# The maximum zone-centre phonon frequency without LO shift of InN (wurtzite) as a function of biaxial strain in the (0001) plane

The search concerns InN (wurtzite) and asks which biaxial strain in the (0001) plane brings its maximum zone-centre phonon frequency without LO shift to 534.1 cm⁻¹, within 2.0 cm⁻¹. The answer is obtained from PBEsol calculations in Quantum ESPRESSO 7.5. Calculations are available only at -1.5, 0, +1.5 and +3 %.

Initially, a run is made at 0 %. It returns 561.8 cm⁻¹. The value is too high, and one run alone does not indicate the direction of change. A second run at +1.5 % is therefore made, giving 547.2 cm⁻¹. The last two results, joined by a straight line, point to about +2.8 %. The nearest available setting is used, at +3 %, and gives 533.0 cm⁻¹. The value is thus close enough to the target of 534.1 cm⁻¹, and the search concludes.